PBE calculations in VASP, one candidate at a time, seek a change in volume per atom of −1.2 % (within 0.1 %) among 14 manganese-doped crystals that contain silicon. For each candidate, the distance to the site's neighbours from earlier calculations is as follows.

```
candidate	crystal structure	defect	mean distance to neighbours (Å)
CoNi3Si8	Pmmm	Mn-doped, cell of 24 atoms	2.3262
CoNi2Si6	P-3m1	Mn-doped, cell of 36 atoms	2.3183
RuSi	P2_13	Mn-doped, cell of 32 atoms	2.6690
NbV2WSi8	Pmmm	Mn-doped, cell of 24 atoms	2.5658
Ti3TaSi8	C222	Mn-doped, cell of 24 atoms	2.6221
CoNiSi4	R-3m	Mn-doped, cell of 24 atoms	2.3184
Si	I4_1/amd	Mn-doped, cell of 32 atoms	2.5000
Co3NiSi4	R3	Mn-doped, cell of 32 atoms	2.5395
WSi2	I4/mmm	Mn-doped, cell of 27 atoms	2.5868
CoNi3Si4	R3	Mn-doped, cell of 32 atoms	2.3847
WMoSi4	P4/mmm	Mn-doped, cell of 24 atoms	2.5840
LaFeSi	P4/nmm	Mn-doped, cell of 24 atoms	2.4026
TiSiN2	R-3m	Mn-doped, cell of 28 atoms	2.2618
MoSi2	Fmmm	Mn-doped, +0.75% biaxial strain in the (110) plane, cell of 27 atoms	2.6015
```

Among manganese-doped crystals that contain silicon, those with a larger distance to the site's neighbours have mostly had a smaller change in volume per atom in earlier results, and the choice of candidates follows this.

The search starts with Mn-doped WMoSi4, whose change in volume per atom comes out as −1.5 %. The result is too low, so Mn-doped Co3NiSi4 follows, with a smaller distance to the site's neighbours of 2.5395 Å. It yields 0.0 %. By a straight line through the last two results, the target lies at a distance to the site's neighbours of about 2.5751 Å. Mn-doped NbV2WSi8 (2.5658 Å) is nearest and yields −1.2 %. The value falls inside the tolerance, so the search stops with this crystal.